Finding the strain along [0001] under uniaxial stress that gives TaWC2 (R-3m) the wanted density

The task here is to find the strain along [0001] under uniaxial stress at which TaWC2 (R-3m) has a density of 14.721 g/cm³, allowing 0.010 g/cm³ either way. The calculations use PBE in VASP. The settings at which I am able to carry out runs are 0, +1.2, +2.4 and +3.6 %.

I begin at 0 %, which gives 14.868 g/cm³. My result is too high at this point. Since stretching a crystal usually lowers its density, the next setting should be +1.2 %. It gives 14.795 g/cm³. A straight line through the last two runs reaches the target at about +2.4 %. The nearest setting available is +2.4 %, which gives 14.722 g/cm³. That meets the tolerance, and the search is complete.